# Finding the right pressure for the density of CdO (rock salt)

The aim was a density of 8.519 g/cm³ for CdO (rock salt), within 0.030 g/cm³, by adjusting the pressure. All runs were PBEsol calculations in Quantum ESPRESSO. The calculations can only be run at 0, 3, 6 and 12 GPa.

At 3 GPa, the starting point, the result was 8.364 g/cm³. So far the value had come out too low. As pressure raises the density, the sensible next step was 6 GPa, and that run gave 8.516 g/cm³. That falls within the tolerance, so no further runs were needed.